Our task is to find, among 14 crystals of three elements, a crystal with a mean nearest-neighbour distance of 1.9010 Å, within 0.0400 Å. Each candidate is calculated in turn with r2SCAN, using VASP.

As a guide, the following table gives the known mean atomic mass of each candidate.

| candidate | structure | mean atomic mass (u) |
|---|---|---|
| ZrNbSi4 | F222 | 49.41 |
| La4As3N | Pm-3m | 99.30 |
| BaNbO3 | P6_3/mmc | 55.65 |
| Hf6TaC7 | R-3m | 95.43 |
| VPtSi | Pnma | 91.37 |
| Ni7PtSi8 | Cm | 51.91 |
| TiNbC2 | Imma | 41.20 |
| CaWSe4 | I4_1/a | 89.97 |
| KAsF6 | R-3 | 28.50 |
| ScBP2 | P3m1 | 29.43 |
| GaIn5P6 | P3m1 | 69.14 |
| SiGe5N8 | F-43m | 35.95 |
| LiCd2Ge | F-43m | 76.10 |
| GaInO3 | R3c | 46.51 |

Since earlier results for crystals of three elements mostly pair a higher mean atomic mass with a larger mean nearest-neighbour distance, we can use the mean atomic mass to steer the search among these candidates. Our first choice is BaNbO3, for which we obtain 2.2037 Å. Since the result is too high, SiGe5N8 comes next. Its mean atomic mass of 35.95 u is lower. The calculation gives 1.8807 Å. That falls within the tolerance, so the search ends here with this crystal after two runs.